Among 11 crystals of space group I4mm, I searched for one whose elastic constant C13 equals 59.99 GPa to within 5.00 GPa, using SevenNet-0 calculations in SevenNet, one candidate at a time. The table below gives the volume per atom of every candidate, taken from earlier calculations.

```
candidate  volume per atom (Å³)
Sr4BiSb                   39.13
BaIn2AuGe                 27.04
CuPt2Mo2                  14.79
YScInN3                   13.25
ErMn2AlAs                 16.52
Sr3ZrRuO7                 14.64
MoSiGe                    14.44
Ba4BiSb                   45.06
CeCdCuO4                  12.85
La4BiSb                   33.65
HfTi2N2O                  10.42
```

For crystals of space group I4mm, earlier calculations show that the elastic constant C13 mostly falls as the volume per atom rises: a larger volume per atom usually comes with a lower elastic constant C13. This guided my choice.

The elastic constant C13 of CuPt2Mo2, the first candidate, is 187.56 GPa. The value is above the target. Moving to a larger volume per atom, I calculated Sr4BiSb, whose volume per atom is 39.13 Å³, and found 17.35 GPa. From a linear estimate based on the last two results, the target corresponds to a volume per atom near 33.03 Å³. The closest remaining candidate is La4BiSb, with 33.65 Å³. Its result is 42.93 GPa. A linear estimate from the last two points gives a volume per atom of about 30.00 Å³, so I chose BaIn2AuGe, whose volume per atom of 27.04 Å³ is the nearest among the remaining candidates. This gives 34.33 GPa. The result for BaIn2AuGe moved away from the target, contrary to the rule of thumb, so the volume per atom is clearly not the only factor. I continued the search from here. Since the result falls short of the target, the next candidate has a smaller volume per atom. I took ErMn2AlAs (16.52 Å³) and obtained 61.53 GPa. With this result, the crystal meets the target value 59.99 GPa, and no further candidates were needed.